The volume per atom of WMoTe3Se (P3m1) depends on the share of Te replaced by S, and rev-vdW-DF2 runs in VASP 6.6.1 are used to find where it reaches 20.1 Å³, within 0.3 Å³. Only the settings 0, 33.3, 66.7 and 100 % are supported for runs.

A first calculation at 33.3 % gives 22.0 Å³. The value is above the target, and the direction is not yet known. A second run is made at 100 %, giving 18.5 Å³. From the last two runs, a linear estimate places the target at about 70 %. At 66.7 %, the nearest setting available, the result is 20.2 Å³. The target of 20.1 Å³ is met within the tolerance after three runs.

The table below lists all runs described above, in the order in which they were made.

```json
[
  {"share replaced (%)": 33.3, "volume per atom (Å³)": 22.0},
  {"share replaced (%)": 100, "volume per atom (Å³)": 18.5},
  {"share replaced (%)": 66.7, "volume per atom (Å³)": 20.2}
]
```